# Adjustment of the band gap of MgI2 (CdI2 type) by share of I replaced by Cl

This entry records the search for the share of I replaced by Cl at which the band gap of MgI2 (CdI2 type) reaches 3.349 eV, within 0.020 eV. Each run is an LDA calculation performed in Quantum ESPRESSO. The crystal structures had been relaxed with r2SCAN+D3(BJ) before these calculations were performed. Calculations are available only at the following settings: 0, 16.7, 83.3 and 100 %.

The initial setting is 16.7 %, and the corresponding result is 3.409 eV.

The result lies above the target. To establish the direction of the trend, a second run is performed at 0 %, with the result 3.363 eV. The target is thus met at 0 %, with a value of 3.363 eV. The search took two runs.